## Picking a candidate from crystals of two elements with a given band gap

Out of 9 crystals of two elements, the goal is one with a band gap of 4.732 eV, within 0.200 eV. Candidates are calculated one after another with G0W0@PBE in ABINIT 10.8.3. Before these calculations, the structures had been relaxed with a different method, PBE+D3(BJ).

The table below gives the known mean atomic mass of each candidate.

```
candidate  structure  mean atomic mass (u)
MgCl2           Pmma                    32
HfS2          P6_3mc                    81
MoSe2       P6_3/mmc                    85
MgI2       CdI2 type                    93
CdCl2       P4_2/nmc                    61
TeSe          P3_221                   103
HgS           P3_221                   116
PbI2       CdI2 type                   154
MgBr2      CdI2 type                    61
```

A rule of thumb from earlier work on crystals of two elements: where the mean atomic mass is higher, the band gap is mostly smaller. This guides the choice here.

The calculation for HfS2, the first candidate, gives 1.907 eV.

The result is below the target, so I moved to a crystal with a lower mean atomic mass, namely MgCl2 (32 u). That gives 7.054 eV.

Too high. A higher mean atomic mass should help, so CdCl2 is next, with a mean atomic mass of 61 u, and it gives 4.668 eV.

So this crystal is the one, found after three runs.